Tuning the mean nearest-neighbour distance of HfMoN2 (P-6m2) by biaxial strain in the (0001) plane

The aim is to find the biaxial strain in the (0001) plane at which HfMoN2 (P-6m2) has a mean nearest-neighbour distance of 2.166 Å, within 0.002 Å. Method: PET-MAD-S 1.6 in UPET 0.3.1. Runs are possible only at the following settings: -2, -1, 0, +1 and +2 %.

A run at 0 % yields 2.189 Å. The value so far is too high. Since stretching a crystal usually moves its atoms apart, the next setting is -1 %. It gives 2.178 Å. A linear estimate from the last two runs puts the target near -2.1 %. The closest setting, -2 %, gives 2.167 Å. This meets the target of 2.166 Å within the tolerance, and the search ends after three runs.